This search concerns GaN (wurtzite) and its mean nearest-neighbour distance. The target is 1.90 Å, with a tolerance of 0.01 Å. The setting to vary is the pressure, and the runs use PET-MAD-S 1.6 in UPET 0.3.1. Runs can be carried out at 0, 4, 8 and 16 GPa and at no other settings.

The first setting tried is 0 GPa. The calculation gives 1.95 Å. The last value was too high. It is known that pressure usually brings the atoms closer together. We therefore try 8 GPa. With this setting the result is 1.92 Å.

The last two runs define a straight line. That line meets the target at about 13.3 GPa. The next run is at the nearest available setting, 16 GPa, and gives 1.90 Å. That meets the target of 1.90 Å. No further runs are needed.

Here is the complete list of runs described above. They appear in the order in which they were carried out.

| pressure (GPa) | mean nearest-neighbour distance (Å) |
|---|---|
| 0 | 1.95 |
| 8 | 1.92 |
| 16 | 1.90 |